### TaCo2Ru (P4/mmm) and shear strain between [001] and [110]: a step-by-step search for a wanted mean nearest-neighbour distance

Suppose we want the mean nearest-neighbour distance of TaCo2Ru (P4/mmm) to be 2.636 Å, within 0.002 Å. At which shear strain between [001] and [110] does this happen? We find out through calculations with PET-OMat-S, run in UPET. Only 0, +1.5, +3 and +4.5 % are available as settings for the runs, and any answer must be chosen from among them.

To get started, we calculate at +4.5 % and obtain 2.594 Å. Since the first run sat at the edge of the available settings and its value was too low, all remaining candidates lie on one side. Of these, +3 % comes next, and it gives 2.608 Å. A linear estimate from the last two runs points to roughly 0.0 %. The nearest setting we can use is 0 %, which gives 2.636 Å. The result lies within the tolerance, which means the search is finished. Reaching 2.636 Å took three runs.